We require a crystal, from 13 crystals of space group P3m1, whose volume per atom is 12.865 Å³ (tolerance 0.500 Å³). Each candidate is calculated in turn with the unnamed code at the PBE+D3(BJ) level. For guidance, the mean atomic mass of each candidate, already known, is tabulated below.

| candidate | mean atomic mass (u) |
|---|---|
| LiAsO2 | 28.46 |
| InAuBr4 | 105.23 |
| In4TeSe2S | 97.11 |
| TaSn2Se2S4 | 78.28 |
| ZrPt3Se7S | 105.11 |
| TiPt3Se7S | 101.50 |
| HfPI | 112.12 |
| AlIn7Te2Se3S3 | 88.69 |
| Zr3TeSe4S | 83.25 |
| Nb3WSe2S6 | 67.74 |
| ZrSn2Se3S3 | 73.53 |
| Si2SnTe8C | 100.64 |
| V2TeS3 | 54.28 |

Among crystals of space group P3m1, a higher mean atomic mass has generally gone with a larger volume per atom in earlier results, and the search is steered accordingly.

Starting with Nb3WSe2S6, the volume per atom comes out at 19.015 Å³. Since the value is too high, the search moves to a lower mean atomic mass and takes V2TeS3 (54.28 u), which yields 18.144 Å³. Being too high, this points towards a lower mean atomic mass. The candidate LiAsO2, with a mean atomic mass of 28.46 u, gives 12.959 Å³. That matches the target of 12.865 Å³, so this is the crystal being looked for.